## A screen of crystals that contain niobium for a target elastic constant C44

Our target is an elastic constant C44 of 39 GPa, within 7 GPa, among 12 crystals that contain niobium. Candidates are calculated one at a time with PBEsol in Quantum ESPRESSO.

The volume per atom of each candidate is known from earlier calculations and is listed below.

| candidate | volume per atom (Å³) |
|---|---|
| NbFeSb (half-Heusler) | 17.01 |
| Hf3NbC4 (Pm-3m) | 11.89 |
| LiNbO3 (R-3) | 11.04 |
| Zr2TiNbN4 (P4/mmm) | 10.90 |
| NbRh (P4/mmm) | 15.32 |
| NaNbSe2 (P6_3/mmc) | 19.96 |
| Hf2NbCN2 (I4mm) | 11.35 |
| NbRhSi (half-Heusler) | 16.65 |
| NbSe (Pm-3m) | 20.69 |
| NbSiC2 (P-4m2) | 12.21 |
| TiTaNbC3 (I4mm) | 10.65 |
| NbCu3Te4 (P-43m) | 25.24 |

For crystals that contain niobium, earlier results indicate that the elastic constant C44 is mostly lower where the volume per atom is larger. We rely on this when choosing candidates.

Calculating Zr2TiNbN4 first, we find an elastic constant C44 of 133 GPa. To bring the result down, we pick a crystal with a larger volume per atom, namely NbFeSb (17.01 Å³), and obtain 71 GPa. Following a straight line through the previous two results, the target lies at a volume per atom of about 20.16 Å³. We therefore take NaNbSe2, whose volume per atom of 19.96 Å³ is closest among the rest, and obtain 37 GPa. This is within the tolerance of the target value, so this crystal is the one we were looking for, found after three runs.